Using the biaxial strain in the (001) plane to reach a target strain normal to the plane for SiGe2C (P-4m2)

In this example, the question is at which biaxial strain in the (001) plane the strain normal to the plane of SiGe2C (P-4m2) reaches 0.899 %, within 0.200 %. To answer it, we run calculations with PBE in GPAW 26.7.0. Keep in mind that runs can only be done at the following settings: -3, -1.5, +1.5 and +3 %.

At +1.5 %, the first run comes out at -0.984 %. So far the value is too low. Since a crystal that is stretched in a plane usually gets thinner across it, the next setting should lie on the side this points to, so we try -3 %. It gives 2.010 %. From the last two runs, a linear estimate puts the target at roughly -1.3 %. We take -1.5 %, the nearest available setting, and obtain 1.002 %. We are now within the tolerance, which ends the search after three runs.